# Transverse speed of sound among crystals that contain mercury

We look for a crystal with a transverse speed of sound of 1.544 km/s, allowing 0.030 km/s. There are 10 candidates, all crystals that contain mercury. The calculations use PET-OMAD-S in UPET, one candidate at a time.

Known values of the mean atomic mass for all candidates:

```json
[
  {"candidate": "ZnCd2HgSe2S2 (Aem2)", "mean atomic mass (u)": 89.1},
  {"candidate": "AlInHgSe4 (I-4)", "mean atomic mass (u)": 94.0},
  {"candidate": "Zn3HgTe4 (P3m1)", "mean atomic mass (u)": 113.4},
  {"candidate": "MgZn4Hg3S8 (R3m)", "mean atomic mass (u)": 71.5},
  {"candidate": "Hg6TeSe3S2 (C2)", "mean atomic mass (u)": 136.0},
  {"candidate": "Na2HgO2 (I4/mmm)", "mean atomic mass (u)": 55.7},
  {"candidate": "Zn4HgTe5 (R3m)", "mean atomic mass (u)": 110.0},
  {"candidate": "Cu2HgBr4 (I-42m)", "mean atomic mass (u)": 92.5},
  {"candidate": "MgHg2S3 (Pmn2_1)", "mean atomic mass (u)": 86.9},
  {"candidate": "ZnHgSiSe4 (I-4)", "mean atomic mass (u)": 87.1}
]
```

The rule for crystals that contain mercury is simple. A higher mean atomic mass mostly comes with a lower transverse speed of sound. So mean atomic mass guides the search. The calculation for Cu2HgBr4 comes first. It gives a transverse speed of sound of 1.036 km/s. Too low. Next is Na2HgO2, whose mean atomic mass is lower (55.7 u). The result is 2.163 km/s. From the last two results, a straight line points to a mean atomic mass near 75.9 u. MgZn4Hg3S8 is nearest among the rest, at 71.5 u. It gives 2.049 km/s. Too high. Next is ZnHgSiSe4, whose mean atomic mass is higher (87.1 u). The result is 1.835 km/s. The value is too high. A higher mean atomic mass should help, so we try ZnCd2HgSe2S2 (89.1 u). It gives 1.739 km/s. Result: no crystal found. The runs so far and the search rule place the mean atomic mass between 89.1 u and 92.5 u. No untried candidate lies in that range. The closest value came from ZnCd2HgSe2S2, with 1.739 km/s.